The question is which of 9 crystals of four elements has a transverse speed of sound of 3.212 km/s within 0.030 km/s. To answer it, we calculate the transverse speed of sound with MACE-MPA-0 in MACE 0.3.16, taking the candidates one by one. The mean atomic mass of each candidate is known beforehand and is listed below.

```
candidate             mean atomic mass (u)
CoNiMoSi6 (I4mm)                        42
TaNbAg2O6 (P4/m)                        59
Hf2CoPd3Si4 (C222)                      85
SnPb4Te3S2 (R-3m)                      139
Lu2Si3N4O3 (P-42_1m)                    45
Ba3HfSn2O9 (P4/mmm)                     65
TiCoCuPt (Pmmm)                         91
Ta3NbV2N3 (P1)                          87
NaTa2BiO6 (Fm-3m)                       69
```

Within crystals of four elements, earlier results show that a lower transverse speed of sound is mostly found together with a higher mean atomic mass, and we let this guide the choice. The search opens with NaTa2BiO6, whose calculated transverse speed of sound is 2.865 km/s. As the last result is too low, we pick TaNbAg2O6, whose mean atomic mass of 59 u is lower, and find 3.205 km/s. The result lies close enough to the target of 3.212 km/s, and this crystal is therefore the one sought.